The band gap of ZrO2 (P4_2/mnm) is to be brought to 3.48 eV, within 0.01 eV, by adjusting the biaxial strain in the (001) plane. All runs use LDA in FLEUR MaX-R8.1. The structures used here are those obtained from an earlier relaxation with PBEsol. The runs were restricted to 0, +1.2, +2.4 and +3.6 %, and no other settings can be evaluated.

The search begins at 0 %, which gives 3.53 eV.

An extreme setting was used for the first run, and the resulting value exceeded the target. The remaining settings all lie on one side of it. Of these, +1.2 % came next and gave 3.48 eV.

The value is sufficiently close to the target of 3.48 eV, and the search is complete after two runs.